TaNbAg2O6 (R3): biaxial strain in the (11-20) plane needed for a given density

Target: density of 7.925 g/cm³ for TaNbAg2O6 (R3), within 0.010 g/cm³. Setting to vary: biaxial strain in the (11-20) plane. Calculations with r2SCAN in the unnamed plane-wave code. Settings are limited to 0, +0.8, +1.6 and +2.4 %. Other values cannot be run.

Run 1, at 0 %, gives 7.982 g/cm³. So far the value is too high. We know that stretching a crystal usually lowers its density. That points to +1.6 %, which gives 7.852 g/cm³.

From a straight line through the last two results: about +0.70 %. Nearest setting, +0.8 %, gives 7.918 g/cm³. Close enough to 7.925 g/cm³. Search done after three runs.

Table of runs, in order:

```json
[
  {"strain (%)": 0, "density (g/cm³)": 7.982},
  {"strain (%)": 1.6, "density (g/cm³)": 7.852},
  {"strain (%)": 0.8, "density (g/cm³)": 7.918}
]
```